Among 16 crystals that contain indium, one is sought whose elastic constant C11 equals 215 GPa to within 10 GPa. Candidates are calculated in turn with MACE-MPA-0, using MACE.

Previous calculations have established the volume per atom of all candidates. The values are collected in the table that follows.

| candidate | volume per atom (Å³) |
|---|---|
| GdSc2InO6 (P-3m1) | 12.45 |
| Li2InCu (F-43m) | 15.98 |
| YScIn2N4 (R3m) | 13.18 |
| AlGa4InP6 (R3) | 21.87 |
| Ba2NdIn (Heusler) | 39.91 |
| InB4Sb4As (R3m) | 20.63 |
| GaIn5As5P (P3m1) | 28.31 |
| InAg6Sn (P-6m2) | 19.25 |
| YAlGaInO6 (R3) | 11.12 |
| GaIn4N5 (R-3m) | 12.30 |
| ScInO2 (P6_3/mmc) | 14.78 |
| AlIn3P3N (P3m1) | 22.03 |
| GaInNi2Cu2 (P-6m2) | 13.67 |
| In3B2As3P2 (R3m) | 21.98 |
| InNO4 (P3_121) | 10.58 |
| AlInBi2 (R3m) | 36.17 |

The selection is guided by a trend found earlier for crystals that contain indium: those with a larger volume per atom tend to have a lower elastic constant C11.

Starting with InB4Sb4As, one obtains an elastic constant C11 of 122 GPa. This is too low, so a crystal with a smaller volume per atom is taken next: GaIn4N5, whose volume per atom is 12.30 Å³. It gives 299 GPa. Drawing a straight line through the last two points, one expects the target at a volume per atom of roughly 16.25 Å³. Li2InCu, with 15.98 Å³, lies nearest to this and yields 63 GPa. A straight line through the last two results places the target at a volume per atom of about 13.61 Å³. Of the remaining candidates, GaInNi2Cu2 comes nearest (13.67 Å³), and it gives 214 GPa. Its value lies within the tolerance, and this crystal is accordingly the one that was sought. The search required four runs.